**The density of states near the Fermi level across crystals that contain phosphorus and the search for a target value**

The study searches 8 crystals that contain phosphorus for one with a density of states near the Fermi level of 0.070 states/eV per atom, within 0.010 states/eV per atom. We compute the density of states near the Fermi level for one candidate after another, using PBE+SOC in SIESTA 5.4.2. The crystal structures stem from an earlier PBE relaxation. We start from the mean atomic mass, which the table gives for each candidate.

| candidate | structure | mean atomic mass (u) |
|---|---|---|
| Hg2PBr | P3m1 | 128.0 |
| AlBPN | Pm | 20.7 |
| Ca3Hg3As2P | P-6 | 100.3 |
| Sr3Hg3As2P | P-6 | 116.2 |
| Ni2PI | Cm | 68.8 |
| GaBPN | Pm | 31.4 |
| Sc2AlGaP4 | P4/mmm | 38.8 |
| Ba3Hg3As2P | P-6 | 132.7 |

Among crystals that contain phosphorus, a higher mean atomic mass mostly goes with a higher density of states near the Fermi level, according to earlier results. The search uses this to pick the next candidate.

For Hg2PBr, the first candidate, we obtain a density of states near the Fermi level of 0.258 states/eV per atom.

The result exceeds the target. We therefore pick Ni2PI, whose mean atomic mass is lower at 68.8 u, and obtain 0.664 states/eV per atom.

The rule of thumb fails for Ni2PI, whose result moves away from the target, showing that the mean atomic mass does not settle everything. The search proceeds. Since the value lies above the target, we choose a lower mean atomic mass and calculate GaBPN (31.4 u), which gives 0.066 states/eV per atom.

GaBPN meets the target with 0.066 states/eV per atom, after three runs.